For BaNb2PbO6 (P4mm), the question is which biaxial strain in the (001) plane gives a density of 7.41 g/cm³, within 0.01 g/cm³. Calculations with CHGNet 0.3.0, run in the chgnet package, are used to answer it. The runs were limited to -1, 0, +1 and +2 %, and any answer has to be chosen from among these settings.

The first run, at +2 %, gives 7.15 g/cm³. Because stretching a crystal usually lowers its density, a result that is too low tells us which side to search on. The next run uses +1 % and gives 7.24 g/cm³. From the last two runs, a linear estimate places the target at roughly -0.9 %. The next run is at -1 %, the closest available setting, and yields 7.41 g/cm³. This is close enough to 7.41 g/cm³ to stop, after three runs in total.